## The density of InAg (P4/mmm) as a function of biaxial strain in the (110) plane

Calculations with r2SCAN, performed in VASP, are used to determine the biaxial strain in the (110) plane at which the density of InAg (P4/mmm) equals 8.89 g/cm³ to within 0.01 g/cm³. Within this study, a crystal can be evaluated at 0, +1, +2 and +3 % only.

The initial setting is 0 %. This gives 9.05 g/cm³. The result up to this point is too high. Given that stretching a crystal usually lowers its density, the setting +2 % is examined next. It gives 8.89 g/cm³. This agrees with the target of 8.89 g/cm³ within the tolerance, and the search ends after two runs.